On the choice of thickness of a film with (11-20) faces that gives MgZn3S4 (P3m1) a desired band gap

For MgZn3S4 (P3m1), the aim is to find the thickness of a film with (11-20) faces at which the band gap comes to 3.34 eV within 0.02 eV. Calculations with RPBE, carried out in SIESTA 5.4.2, settle the matter. The crystal structures used here had been relaxed beforehand with PBEsol. The calculations, however, can be carried out only at the settings 3.8, 5.7, 7.7 and 9.6 Å, and the answer must therefore be sought among these values.

At 5.7 Å, the starting point, the result is 3.41 eV. The result exceeds the target. With only one run it is not yet known which way the setting should change, so a second run follows at 9.6 Å, and it yields 3.26 eV. With the target bracketed by the runs at 5.7 Å and 9.6 Å, the next setting is 7.7 Å, lying between them. It yields 3.35 eV. The value is within the tolerance, so the search stops at this point.